## Which biaxial strain in its plane gives Al5InTe3Se3 (single layer) the wanted band gap

The question is at which biaxial strain in its plane the band gap of Al5InTe3Se3 (single layer) reaches 1.53 eV, within 0.03 eV. I answered it with r2SCAN calculations in VASP. We can only run the calculations at 0, +1, +2 and +4 %.

Run one, at +1 %: 1.95 eV. Since the result is too high and a single run shows no direction, I ran +2 % next. It gives 1.82 eV. The linear estimate from the last two runs is about +4.2 %. The closest setting available is +4 %, giving 1.54 eV. This lies within the tolerance of the target, which ends the search.

Below is each run mentioned so far, in the sequence in which it was carried out.

```
strain (%),band gap (eV)
1,1.95
2,1.82
4,1.54
```